The task is to find the strain along [0001] under uniaxial stress at which LiInTl2Cl6 (P-3m1) has a volume per atom of 28.51 Å³. A deviation of 0.06 Å³ is allowed. Each run is a calculation with PBE, done in VASP. The allowed settings are -2, -1, 0, +1 and +2 %. We cannot run a calculation at any other setting.

We start at 0 %. The result is 28.82 Å³. We have a value that is too high. It is known that stretching a crystal usually gives it more volume. This points to −2 % as the next setting. That run gives 28.26 Å³. Fit a straight line to the last two points. The target falls at about −1.1 %. So the next run is at −1 %. It gives 28.53 Å³. This meets the target of 28.51 Å³ within the tolerance. The search took three runs.

For reference, the runs are listed below in the order in which they were made.

\begin{tabular}{lr}
\hline
strain (\%) & volume per atom (Å³) \\
\hline
0 & 28.82 \\
-2 & 28.26 \\
-1 & 28.53 \\
\hline
\end{tabular}